The strain normal to the plane of Zr2HfNbO8 (P-4m2) should come to 0.7 %, within 0.1 %. Runs with PET-OMat-S in UPET 0.3.1 search for the biaxial strain in the (110) plane that gives it. We can run at -3, -1.5, +1.5 and +3 % only.

A first run at +1.5 % yields -0.7 %.

A crystal that is stretched in a plane usually gets thinner across it. With the current value too low, the next setting is -1.5 %, which yields 0.7 %. This meets the target of 0.7 % within tolerance, and no further runs are needed.